**Finding the share of In replaced by Al at which GaIn3Se4 (single layer) reaches a target lattice parameter a**

The lattice parameter a of GaIn3Se4 (single layer) depends on the share of In replaced by Al. Using PET-MAD-S 1.6 in UPET 0.3.1, we search for the setting that brings it to 3.8649 Å, within 0.0100 Å. Calculations can be carried out only at the following settings: 0, 33.3, 66.7, 83.3 and 100 %.

The first run, at 83.3 %, gives 3.8001 Å. The value is below the target, and one run alone does not indicate the direction of change. A second run at 100 % gives 3.7714 Å. A straight line through the last two runs reaches the target at about 46 %. The nearest available setting is 33.3 %, which gives 3.8911 Å. Between 33.3 % and 83.3 % the value passes the target. The setting 66.7 % in this interval is tried next and yields 3.8298 Å. No available setting meets the tolerance. The target of 3.8649 Å falls between the results for the neighbouring settings 33.3 % and 66.7 %, and the closest result is that of 33.3 %, namely 3.8911 Å. Linear interpolation between the two places the target at about 48 %.